### Mo4Te3Se2S3 (Pm): setting the effective hole mass by changing the biaxial strain in the (001) plane

This search looks for the biaxial strain in the (001) plane at which the effective hole mass of Mo4Te3Se2S3 (Pm) comes to 0.91 mₑ, within 0.02 mₑ. Each run uses PBE+D3(BJ) in GPAW 26.7.0. Only the values 0, +1, +2 and +3 % can be sampled in the calculations.

The first run, at 0 %, gives 1.40 mₑ. Run one used the outermost setting, and the value came out too high. The remaining settings are all on one side. The search moved to +1 %. This run gave 1.16 mₑ. A straight line through the last two runs reaches the target at about +2.0 %. The nearest available setting is +2 %, which gives 1.01 mₑ. From a straight line through the last two points, the target lies at about +2.7 %. The run at +3 % gives 0.91 mₑ. This is within the tolerance of the target. The search ends here.

The table below lists all runs in the order in which they were made.

\begin{tabular}{lr}
\hline
strain (\%) & hole mass (mₑ) \\
\hline
0 & 1.40 \\
1 & 1.16 \\
2 & 1.01 \\
3 & 0.91 \\
\hline
\end{tabular}